Problem: which of the 9 crystals that contain hafnium has a band gap of 1.32 eV, to within 0.03 eV? The band gap is calculated with HSE06@PBE in GPAW 26.7.0, one candidate at a time. Structural relaxation had been carried out beforehand with rev-vdW-DF2.

The table gives the known mean atomic mass of each candidate.

\begin{tabular}{lr}
\hline
candidate & mean atomic mass (u) \\
\hline
Hf2PtSe2S4 (P-3m1) & 93 \\
HfPtSe4 (P2/m) & 115 \\
HfCl4 (P2/c) & 64 \\
HfPtSe3S (Pm) & 107 \\
Hf3Se2S4 (P3m1) & 91 \\
ZrHfSe4 (P-3m1) & 98 \\
HfGeTe4 (Cmc2\_1) & 127 \\
ZrHfPtSe6 (R3) & 104 \\
Hf4Se7S (P3m1) & 108 \\
\hline
\end{tabular}

Earlier results for crystals that contain hafnium show that those with a higher mean atomic mass mostly have a smaller band gap. This guides the choice.

Candidate 1 is Hf4Se7S, with a band gap of 1.18 eV. Too low. We therefore take HfPtSe3S, whose mean atomic mass is lower (107 u), and obtain 0.65 eV. For HfPtSe3S the value moved the wrong way, so the mean atomic mass is clearly not the only factor. The search carries on. Since the value falls short of the target, we choose a lower mean atomic mass: ZrHfSe4 (98 u), which gives 1.08 eV. Linearly, the target corresponds to a mean atomic mass of about 93 u. Among the remaining crystals, Hf2PtSe2S4, with 93 u, is nearest. It gives 1.30 eV. That matches the target within the tolerance, and the search is complete after four runs.